This search looked among 8 films that contain oxygen for one with an ionisation energy of 4.854 eV, within 0.080 eV. Candidates were calculated one after another using PBE in VASP. All crystal structures came from an earlier relaxation with LDA.

The band gap of each candidate was known from earlier calculations and is listed below.

```
candidate       crystal structure    film  band gap (eV)
Ta2O5(010)                   Cmmm  12.9 Å            1.0
SnSiO4(010)                  Cmmm  15.9 Å            1.7
Ag2O(111)                   Pn-3m  10.7 Å            0.5
In2O3(0001)                  R-3c   4.8 Å            1.3
AlGaO3(100)                  C2/m  11.5 Å            3.3
GeO2(0001)                 P3_121   9.4 Å            3.0
LiAsO3(11-20)                 R-3   9.6 Å            3.0
Sc2TiSiO7(010)                 Cm  12.9 Å            3.9
```

Candidates were chosen using a trend seen in earlier results for films that contain oxygen, where a larger band gap mostly came with a higher ionisation energy.

The first calculation, for Ta2O5(010), gave an ionisation energy of 5.544 eV. To bring the value down, a smaller band gap was needed. Ag2O(111), with a band gap of 0.5 eV, came next and gave 4.848 eV. This was the crystal that had been looked for, and the search ended after two runs.